For In2S3 (R-3m), the biaxial strain in the (0001) plane that gives a maximum zone-centre phonon frequency without LO shift of 298.95 cm⁻¹, within 1.00 cm⁻¹, is sought with LDA calculations in CP2K. The search is limited to runs at -1.5, -0.75, 0, +0.75 and +1.5 %.

The search starts at +0.75 % and gets 288.68 cm⁻¹. The value falls short of the target, and the right direction is not yet clear. At -0.75 %, the result is 298.73 cm⁻¹. That is close enough to 298.95 cm⁻¹, within tolerance, so no further run is made.